Finding the pressure that gives GeSnS2 (P4mm) a chosen mean nearest-neighbour distance

We want the pressure at which GeSnS2 (P4mm) has a mean nearest-neighbour distance of 2.600 Å, give or take 0.003 Å, and find it with rev-vdW-DF2 in VASP. We can run calculations at 0, 2, 4 and 8 GPa and at no other settings.

The search begins with a run at 0 GPa, giving 2.615 Å. So far the result is too high, and we know that pressure usually brings the atoms closer together. That points to 4 GPa as the next setting. It gives 2.587 Å. On a straight line through the two most recent points, the target would be met at about 2.1 GPa. The closest available setting, 2 GPa, gives 2.600 Å. The run at 2 GPa gives 2.600 Å, which meets the target, so the search ends here after three runs.